Picking one of the point defects in crystals that contain sulfur by its change in volume per atom

We want to find, among 9 point defects in crystals that contain sulfur, one with a change in volume per atom of -0.68 %, give or take 0.07 %. I calculate the change in volume per atom with LDA in VASP 6.6.1 for one candidate after the other. Earlier calculations give the distance to the site's neighbours for every candidate, as follows:

```
candidate  crystal structure                      defect  mean distance to neighbours (Å)
ZrSn2SeS5               P3m1                      20% As                             2.80
CdCoSb2S2                 Pm  Se-doped, cell of 24 atoms                             2.58
NbWSe2S2               P-6m2                    12.5% As                             2.64
SnS2               CdI2 type  Rh-doped, cell of 27 atoms                             2.35
HfPtSn2S8               P3m1  Br-doped, cell of 36 atoms                             2.82
Zn4SeS3                 P3m1   P-doped, cell of 32 atoms                             2.28
CuS                     Cmcm                     16.7% P                             2.20
Mg6SeS5                 P3m1  As-doped, cell of 48 atoms                             2.55
ZrSnS4                  Imma  Se-doped, cell of 24 atoms                             2.71
```

The choice was guided by earlier results for point defects in crystals that contain sulfur, where those with a larger distance to the site's neighbours mostly had a larger change in volume per atom.

1. The first calculation, for Rh-doped SnS2, gave -4.39 %.
2. The value is too low, so the next choice was Br-doped HfPtSn2S8, whose distance to the site's neighbours is larger at 2.82 Å. It came out at 1.17 %.
3. Drawing a straight line through the last two results, the target should lie near a distance to the site's neighbours of 2.66 Å. The closest remaining candidate is NbWSe2S2 with 12.5% As (2.64 Å), which gave -0.67 %.

That matches the target of -0.68 % within the tolerance, so this is the crystal I was looking for. It took three runs to find it.